Which of 10 crystals of space group Pmn2_1 has a minimum direct gap of 0.95 eV, within 0.10 eV? The minimum direct gap is calculated with PBE in SIESTA 5.4.2, one candidate at a time.

The candidates and their mean nearest-neighbour distances, known from earlier runs:

| candidate | mean nearest-neighbour distance (Å) |
|---|---|
| FeSeS | 2.285 |
| Ca2SeSO6 | 1.816 |
| LuHO2 | 1.467 |
| GaHO2 | 1.392 |
| AlHO2 | 1.368 |
| Al2PCl | 2.280 |
| AlGaO3 | 1.763 |
| HfWO5 | 1.904 |
| Ga2PCl | 2.461 |
| HfTiO4 | 1.900 |

In earlier results for crystals of space group Pmn2_1, a smaller minimum direct gap was mostly found together with a larger mean nearest-neighbour distance. This steers the choice.

Began with AlGaO3 and got 2.29 eV. Since the last result is too high, tried HfWO5 (a larger mean nearest-neighbour distance, 1.904 Å) and got 0.97 eV. This crystal meets the target of 0.95 eV. Search ended after two runs.